At which biaxial strain in the (110) plane does the density of Mn2FeCo (P4mm) come to 8.318 g/cm³, within 0.020 g/cm³? We answer this with PBE calculations in VASP 6.6.1. The search is limited to the settings -1.5, -0.75, 0, +0.75 and +1.5 %.

First run: at +0.75 %, the value is 8.070 g/cm³. The value so far is too low. We know that stretching a crystal usually lowers its density. The next setting is therefore -0.75 %. It gives 8.234 g/cm³. Draw a straight line through the last two points. It meets the target near -1.52 %. At -1.5 %, the closest setting, we get 8.319 g/cm³. The target of 8.318 g/cm³ is met within the tolerance. The search stops here.